The density of Ti2SnO6 (C2) as a function of biaxial strain in the (001) plane: search for the target value

For Ti2SnO6 (C2), the biaxial strain in the (001) plane giving a density of 3.11 g/cm³ within 0.01 g/cm³ is located with PBEsol calculations in VASP 6.6.1. Results can be obtained at -1, 0, +1 and +2 % and at no intermediate or additional settings.

A first run is made at 0 %, giving 3.08 g/cm³.

It is known that stretching a crystal usually lowers its density. With the current value too low, −1 % was therefore chosen next, and 3.15 g/cm³ was obtained. The target of 3.11 g/cm³ is bracketed by the adjacent settings −1 % and 0 %, neither of which is close enough. The best available result is therefore 3.08 g/cm³, from 0 %. A straight line between the two results reaches 3.11 g/cm³ at approximately −0.4 %.